Which pressure gives SrTe (rock salt) a mean nearest-neighbour distance of 3.27 Å, to within 0.01 Å? Calculations with PET-OMAD-S in UPET 0.3.1 are used to find out. Consider only 0, 0.5, 1 and 2 GPa, since runs at any other setting are not possible here.

The run at 0 GPa returns 3.30 Å.

The current result is too high. It is known that pressure usually brings the atoms closer together. The search therefore moves to 0.5 GPa, which gives 3.29 Å.

The last step went the right way but not far enough. The next run is at 1 GPa, further on, and gives 3.27 Å.

The tolerance is satisfied, and the search is complete.